Using mBJ in VASP, the band gap is calculated for one candidate after another, in order to find which of 12 crystals that contain oxygen reaches 3.436 eV within 0.100 eV. All calculations use crystal structures that had previously been relaxed with PBEsol. The mean atomic mass is known for every candidate and is given in the following table.

| candidate | mean atomic mass (u) |
|---|---|
| TaSbO5 (Cmcm) | 55 |
| ZnSiO3 (Ibam) | 28 |
| Li2Si2O5 (I4_1/a) | 17 |
| ZnNi3O4 (R-3m) | 38 |
| ZrHfTi2Pb4O12 (I4mm) | 69 |
| ScAlIn2O6 (R3) | 40 |
| MgO (P4_2/mnm) | 20 |
| Ga2O3 (Cmcm) | 37 |
| SnCO4 (P2_1) | 32 |
| Mg2AlGa3O8 (R-3m) | 29 |
| YScO3 (R3c) | 36 |
| Cs3AgO (P6_3/mmc) | 105 |

Among crystals that contain oxygen, the band gap has in earlier results mostly fallen as the mean atomic mass rises, and the search is guided accordingly. The search begins with Mg2AlGa3O8. Its band gap is calculated to be 5.663 eV. The value is too high. Taking TaSbO5 next, whose mean atomic mass is 55 u and thus higher, gives 3.504 eV. This crystal is therefore the one sought, and the search ends.